Adjustment of biaxial strain in the (0001) plane to obtain a given band gap in Ga2SeS (P-6m2)

This section determines the biaxial strain in the (0001) plane at which the band gap of Ga2SeS (P-6m2) reaches 1.16 eV, within 0.02 eV. The question is answered by calculations with PBE+D3(BJ) in VASP. For this purpose, computations are limited to the values -1.5, -1, -0.5 and 0 %.

At 0 %, the first run produces a value of 1.03 eV. Because the initial run employed an extreme setting and its result fell short of the target, the search can continue in one direction only. The setting -1 % is taken next and yields 1.28 eV. A straight line fitted to the last two values meets the target at approximately -0.52 %. The run at -0.5 %, the setting closest to this estimate, returns 1.16 eV. This agrees with the target within the tolerance, so no further calculation is required.